There are 16 candidates, all crystals of space group Cmmm that contain nitrogen. The goal is a density of 4.66 g/cm³, with a tolerance of 0.30 g/cm³. Calculations use PET-MAD-S 1.6 in UPET, one crystal at a time.

Below, each candidate appears with its known mean atomic mass.

```json
[
  {"candidate": "Zr2TiNbN4", "mean atomic mass (u)": 47},
  {"candidate": "Sc2AlInN4", "mean atomic mass (u)": 36},
  {"candidate": "Ti4CN", "mean atomic mass (u)": 36},
  {"candidate": "Sc3AlN4", "mean atomic mass (u)": 27},
  {"candidate": "YAl2InN4", "mean atomic mass (u)": 39},
  {"candidate": "Ga7InN8", "mean atomic mass (u)": 45},
  {"candidate": "Sc3GaN4", "mean atomic mass (u)": 33},
  {"candidate": "Sc3InN4", "mean atomic mass (u)": 38},
  {"candidate": "YAl3N4", "mean atomic mass (u)": 28},
  {"candidate": "Ga3AlN4", "mean atomic mass (u)": 37},
  {"candidate": "Hf3TiN4", "mean atomic mass (u)": 80},
  {"candidate": "Ti2TaNbN4", "mean atomic mass (u)": 53},
  {"candidate": "ZrNb5N6", "mean atomic mass (u)": 53},
  {"candidate": "Hf3MoN4", "mean atomic mass (u)": 86},
  {"candidate": "YSc4GaN6", "mean atomic mass (u)": 35},
  {"candidate": "Nb4CN3", "mean atomic mass (u)": 53}
]
```

Earlier results cover crystals of space group Cmmm that contain nitrogen. In these, the density is mostly higher where the mean atomic mass is higher. The search uses this as a guide.

Candidate one is Ga7InN8. Result: 7.56 g/cm³. Too high. Sc3AlN4, with a lower mean atomic mass of 27 u, comes next. It yields 4.28 g/cm³. Fitting a straight line to the last two points gives a mean atomic mass of about 29 u. YAl3N4, at 28 u, is the nearest match left. It yields 4.73 g/cm³. The result for YAl3N4 is 4.73 g/cm³, which meets the target. The search is done.